# Screening of crystals of space group I4_1/amd for formation energy

The task is to identify which of 10 crystals of space group I4_1/amd has a formation energy of −2.1621 eV/atom, within 0.1000 eV/atom. The formation energy is calculated for one candidate at a time with PBE in the unnamed plane-wave code. Values of the mean nearest-neighbour distance from earlier calculations are available for all candidates and are tabulated below.

\begin{tabular}{lr}
\hline
candidate & mean nearest-neighbour distance (Å) \\
\hline
HfSiO4 & 1.722 \\
AlNi2O4 & 1.864 \\
CeSnO4 & 2.018 \\
MnPbSe2 & 2.830 \\
Mn2AlO4 & 1.866 \\
ScPO4 & 1.659 \\
HfSnO4 & 1.984 \\
ScAsO4 & 1.785 \\
MnCdSe2 & 2.751 \\
CaMnO2 & 2.290 \\
\hline
\end{tabular}

The selection relies on a trend seen in earlier results for crystals of space group I4_1/amd: those with a larger mean nearest-neighbour distance mostly have a higher formation energy.

The initial candidate is AlNi2O4, which gives −1.4637 eV/atom. Since the result exceeds the target, the next candidate should have a smaller mean nearest-neighbour distance. This is HfSiO4 (1.722 Å), which gives −3.1377 eV/atom. The linear estimate based on the last two results corresponds to a mean nearest-neighbour distance of approximately 1.805 Å. The next candidate is therefore ScAsO4, with 1.785 Å, which gives −2.2218 eV/atom. This is the crystal that was sought, and the search ends.